Among 10 crystals that contain germanium, a crystal is sought whose Debye temperature is 467 K, to within 10 K. For this purpose the Debye temperature is calculated candidate by candidate with r2SCAN using the unnamed code.

The table below lists the volume per atom of the candidates, as obtained in earlier calculations.

| candidate | structure | volume per atom (Å³) |
|---|---|---|
| GeO2 | I-42d | 16.0 |
| Cu4SiGeTe6 | Cm | 26.4 |
| Ca6SiGeN2 | Fm-3m | 21.9 |
| Si3Ge | Fmm2 | 21.9 |
| Ti2GeSnO8 | Immm | 10.6 |
| Si5Ge | C2/m | 20.6 |
| TiTaSi2Ge2 | F222 | 15.1 |
| Co2SiGe | P2_1 | 11.3 |
| Ge2SnN4 | P2_1/m | 13.7 |
| LiAuGe | P6_3/mmc | 16.6 |

Earlier results for crystals that contain germanium show that those with a larger volume per atom mostly have a lower Debye temperature. This is used to guide the choice of candidates.

1. The first candidate is Ti2GeSnO8, for which a Debye temperature of 694 K is obtained.
2. Since the value exceeds the target, a candidate with a larger volume per atom is chosen, namely LiAuGe (16.6 Å³). The calculation yields 197 K.
3. A straight line through the last two points meets the target at a volume per atom of about 13.3 Å³. The candidate nearest to this among those left is Ge2SnN4 (13.7 Å³), which gives 463 K.

Since this value lies within the tolerance, the crystal is identified as the one that was sought, three runs having been made in all.